Which of the films with (001) faces has the wanted electron affinity

Among 14 films with (001) faces, I looked for one with an electron affinity of 1.099 eV, within 0.100 eV. I calculated the electron affinity with PBEsol in VASP, one candidate at a time. From earlier calculations I already have the band gap of every candidate. They are listed here:

```
candidate,crystal structure,film,band gap (eV)
ZrTiO4(001),P2_1,15.2 Å,2.621
Ba2PbSe3(001),–,"9 Å, Ba at the surface",1.247
PbI2(001),rutile,11.8 Å,1.845
Ta2NbN5(001),–,"10 Å, Nb at the surface",1.171
Y2HfO5(001),Cmcm,16.1 Å,3.154
RuP4(001),P-1,11.6 Å,0.198
NaVO3(001),C2/c,8.3 Å,2.959
LaNbO4(001),I4_1/a,5.8 Å,4.169
TaCuS3(001),Pnma,17.5 Å,0.322
KHgSe(001),–,"7 Å, K at the surface",0.919
C(001),Ia-3,"4.5 Å, H-capped",2.817
AgCl(001),–,"8 Å, Ag at the surface",0.968
Sc2SnO5(001),Cmcm,15.7 Å,3.357
CsCl(001),–,"14 Å, Cs at the surface",4.725
```

The choice of candidates follows earlier results for films with (001) faces: there, those whose band gap is larger mostly have an electron affinity that is smaller.

I started with Ta2NbN5(001), whose electron affinity came out as 3.468 eV.

To bring the value down, I turned to a crystal with a larger band gap. That was Sc2SnO5(001), at 3.357 eV, which gave 1.980 eV.

Following a straight line through the last two results leads to a band gap of about 4.651 eV. I ran CsCl(001), the nearest remaining candidate at 4.725 eV, and obtained 1.091 eV.

That matches the target of 1.099 eV within the tolerance, which makes this crystal the one sought. The search took three runs.